## Which pressure sets the minimum direct gap of AlP (wurtzite) to a given value

For AlP (wurtzite), I searched for the pressure that gives a minimum direct gap of 2.389 eV within 0.007 eV, using PBEsol+D3(BJ) in PySCF. The structures had been relaxed with PBEsol beforehand. Only 0, 1, 2, 3 and 4 GPa can be run, and nothing in between.

A first run at 0 GPa yields 2.331 eV. Result of the first run is too low, and it was taken at the outermost setting. The search therefore continues on the only side left, with 1 GPa, giving 2.367 eV. A straight line through the last two runs hits the target at about 1.6 GPa. The nearest available setting is 2 GPa, which gives 2.402 eV. The target of 2.389 eV falls between the results for 1 GPa and 2 GPa, which are adjacent settings, and both miss it by more than the tolerance. Best available: 2 GPa, giving 2.402 eV. A straight line between the two reaches the target near 1.6 GPa.

The full list of runs, in order of execution:

| pressure (GPa) | minimum direct gap (eV) |
|---|---|
| 0 | 2.331 |
| 1 | 2.367 |
| 2 | 2.402 |